In this example we had 10 crystals that contain copper and wanted to find one with a Debye temperature of 181 K, within 10 K. We calculated the Debye temperature with PET-OMat-S in UPET 0.3.1, one candidate at a time.

For every candidate, the mean atomic mass was known in advance. It is given in the table below.

```
candidate	structure	mean atomic mass (u)
Fe2Co3Cu3	P-4m2	59.9
Al3NiCuIr	P4mm	65.9
CuAg3Au2Sn2	Amm2	127.3
Fe2CoCu	P2/m	58.5
Nb3AlCuMo3	Pmm2	82.1
Al5NiCuRu3	Pm	56.0
AlCuRh	P3m1	64.5
CuPd3Sn4	P-3m1	107.2
NiCu2Pt	P4/mmm	95.2
Ni3Cu3Si2	Pmm2	52.9
```

We used a trend seen in earlier results for crystals that contain copper: those with a higher mean atomic mass mostly had a lower Debye temperature. This guided which candidate we picked. As the first candidate we took Ni3Cu3Si2. The result was 391 K. Since the value was too high, the next candidate needed a higher mean atomic mass. We took NiCu2Pt (95.2 u), which gave 323 K. The last value was too high, so we looked for a higher mean atomic mass. With 127.3 u, CuAg3Au2Sn2 fit, and it gave 128 K. Too low. We moved to a crystal with a lower mean atomic mass and chose CuPd3Sn4, at 107.2 u. Its result was 186 K. That was close enough, and we had found the crystal we were after.